This search looks for the biaxial strain in the (001) plane at which the density of In4SbAsP2 (P-4m2) equals 5.018 g/cm³, to within 0.005 g/cm³. All runs are done with MACE-MPA-0 in MACE. The available settings are -1.5, -0.75, 0, +0.75 and +1.5 %, and no others can be run.

At 0 %, the first value is 5.041 g/cm³. So far the result is too high. It is known that stretching a crystal usually lowers its density. This points to +1.5 % as the next setting, which gives 4.992 g/cm³. A straight line through the last two points crosses the target at about +0.70 %. Of the available settings, +0.75 % is nearest. It gives 5.016 g/cm³. That meets the target within the tolerance, so the search finishes with three runs.